Among 10 crystals that contain indium, we look for one with a mean nearest-neighbour distance of 2.08 Å, to within 0.03 Å. Each candidate is calculated in turn with PET-MAD-S 1.6, using UPET. The following table shows the mean atomic mass, which is known for every candidate.

\begin{tabular}{lrr}
\hline
candidate & structure & mean atomic mass (u) \\
\hline
Na3InF6 & P2\_1/c & 30 \\
Sr2VInO6 & P4/mmm & 44 \\
AlGa2InP4 & P-42m & 51 \\
InP & WC type & 73 \\
YInB2N4 & P2/m & 35 \\
Al2In4SbN5 & Cm & 59 \\
Ga2InCu3Se3S3 & P31m & 65 \\
Y2Sc5InN8 & P4/mmm & 39 \\
InCuAg2 & P3m1 & 99 \\
Al5Ga2InAs6N2 & Pm & 54 \\
\hline
\end{tabular}

Earlier results for crystals that contain indium show that those with a higher mean atomic mass mostly have a larger mean nearest-neighbour distance, and this guides the choice. For Al5Ga2InAs6N2, the first candidate, the mean nearest-neighbour distance is 2.21 Å. The result exceeds the target. Next comes Sr2VInO6, with a lower mean atomic mass of 44 u, and it gives 2.09 Å. This crystal satisfies the requirement, and we can stop after two runs.